Target: a volume per atom of 33.861 Å³ ± 0.090 Å³ for ZnCd5Te6 (P31m). The setting varied is biaxial strain in the (0001) plane, and each run is an r2SCAN calculation in VASP. The available settings are limited to -2, -1, 0, +1 and +2 %.

Starting at 0 %, the value obtained is 34.063 Å³. The value so far is too high. Since stretching a crystal usually gives it more volume, the next run used -1 %, which gave 33.625 Å³. The search closes with no setting found. 0 % gives the closest result, 34.063 Å³, and is one of the two neighbouring settings -1 % and 0 % whose results bracket 33.861 Å³. Joining those results with a straight line gives about -0.5 % for the target.